This entry searches 9 crystals of space group Fm-3m for one with a maximum atomic spin moment of 6.77 μB, within 0.20 μB. Candidates are calculated one by one with PBE+U in VASP. The volume per atom of each candidate is known from earlier calculations. The table lists them.

| candidate | volume per atom (Å³) |
|---|---|
| Cs2MnAuF6 | 17.96 |
| Cs2RbGdCl6 | 39.39 |
| Cs3CrF6 | 22.05 |
| Gd3Pd20P6 | 16.05 |
| Na2LiCrF6 | 12.05 |
| Rb2LiNiF6 | 14.19 |
| Cr3TlF10 | 11.59 |
| CsTl2FeF6 | 21.36 |
| InFe6O8 | 14.61 |

For crystals of space group Fm-3m, volume per atom and maximum atomic spin moment mostly rise together: a larger volume per atom, a larger maximum atomic spin moment. This guides which candidate comes next.

Run 1 is Cs3CrF6. Its maximum atomic spin moment comes out as 2.92 μB. Too low. Next is a crystal with a larger volume per atom, Cs2RbGdCl6 at 39.39 Å³. Result: 6.85 μB. This crystal meets the target. Done.